# Finding the uniaxial strain along z at which ZnSe (zinc blende) reaches a target pressure

Calculations with PBEsol in the unnamed plane-wave code were used to determine the uniaxial strain along z at which ZnSe (zinc blende) attains a pressure of 1.07 GPa, within 0.10 GPa. Only the settings -2, -1.5, -1, -0.5, +0.5, +2 and +2.5 % are accessible in the present set of runs.

The first run, at +0.5 %, gives -0.32 GPa.

At this stage the result was too low. It is known that stretching a crystal lowers the pressure in it, so -1.5 % was chosen next, giving 1.02 GPa. This lies within the tolerance, and the search for 1.07 GPa ended after two runs.